### Selection of a crystal from crystals of space group P3m1 for a set shear modulus

The aim was to find which of 9 crystals of space group P3m1 had a shear modulus of 62.77 GPa, within 5.00 GPa. The shear modulus was calculated with PET-OMAD-S+D3(BJ) in UPET for one candidate at a time.

The following table records the volume per atom of the candidates, taken from calculations made earlier.

| candidate | volume per atom (Å³) |
|---|---|
| AlGaIn4N6 | 13.70 |
| ZnSiN2 | 10.26 |
| Si5GeC6 | 10.41 |
| Zn2PCl | 20.82 |
| Ga2InSb3 | 29.43 |
| MgCdPI | 28.78 |
| Si5SnC6 | 11.02 |
| ZnCd2HgS4 | 22.75 |
| Si5PbC6 | 11.28 |

Earlier results for crystals of space group P3m1 showed that those with a larger volume per atom mostly had a lower shear modulus, and this guided the choice of candidates.

For Si5SnC6, the first candidate, the calculated shear modulus was 147.59 GPa. The value lay above the target, so the search moved to a larger volume per atom. For Zn2PCl, with 20.82 Å³, the calculation gave 17.12 GPa. Being too low, the result led to the choice of AlGaIn4N6, a crystal with a smaller volume per atom of 13.70 Å³, which yielded 59.45 GPa. With this result the search was complete, as the crystal met the target.